Target: a density of 3.298 g/cm³ for SiC (R3m), within 0.006 g/cm³. I vary the pressure and calculate with PBEsol, using VASP 6.6.1. The available settings are 0, 2, 4, 6 and 8 GPa, and nothing in between.

The first run, at 0 GPa, gives 3.216 g/cm³. I need to correct a value that is too low. Given that pressure raises the density, the setting to try is 4 GPa. It yields 3.273 g/cm³.

Drawing a straight line through the last two results, I expect the target at about 5.8 GPa. At 6 GPa, the nearest setting, the result is 3.300 g/cm³. This is close enough to 3.298 g/cm³. The search ends after three runs.